The question was at which thickness of a hydrogen-capped film with (111) faces C (diamond) would have a band gap of 2.931 eV, to within 0.010 eV. Calculations with optB88-vdW in Quantum ESPRESSO were used to answer it. The crystal structures used here had been relaxed beforehand with r2SCAN. For this question, the available settings were 4.1, 6.2, 8.2 and 10.3 Å, and each run used one of these values.

The first run, at 10.3 Å, gave 2.684 eV. Since the first run had been at the end of the available settings and its value was too low, the remaining candidates all lay on one side. Running 6.2 Å next gave 2.799 eV. The change went the right way but fell short of the target, so I went further, to 4.1 Å. It gave 2.935 eV. This was within the tolerance of the target, so the search ended.

The table below gives every run that was made, in the order in which it was done.

| thickness (Å) | band gap (eV) |
|---|---|
| 10.3 | 2.684 |
| 6.2 | 2.799 |
| 4.1 | 2.935 |